Finding the pressure at which LiO (P6_3/mmc) reaches a target lattice parameter c

Using VASP with PBE, we search for the pressure that gives LiO (P6_3/mmc) a lattice parameter c of 7.52 Å, accepting any result within 0.01 Å of this value. The setup permits computations at 0, 1.5, 3, 4.5 and 6 GPa, and no further settings are included in the series.

Starting at 0 GPa, we obtain 7.67 Å. As the current result is too high and pressure usually shortens the lattice parameters, the search continues on the side this indicates, with 3 GPa. That run gives 7.57 Å. Fitting a straight line to the last two results suggests a setting of about 4.5 GPa. The run at 4.5 GPa, which is closest to this estimate, gives 7.52 Å. Since this falls inside the tolerance, the search ends, after three runs in total.